At which biaxial strain in the (11-20) plane does the mean nearest-neighbour distance of In7Te10 (R32) reach 2.775 Å, within 0.001 Å? To answer this I ran calculations with PBEsol in the unnamed code. The calculations can only be carried out at -2.4, -1.2, 0, +1.2 and +2.4 %, so the answer is limited to these settings.

The calculation at 0 %, the first of the series, gave 2.780 Å. It is known that stretching a crystal usually moves its atoms apart. As the value was too high, the next run used −2.4 %, and the result was 2.771 Å. A linear estimate based on the last two runs gives about −1.3 %, so I took the nearest available setting, −1.2 %. It gave 2.776 Å. As this is within the tolerance, no further runs were needed. The search took three runs in total.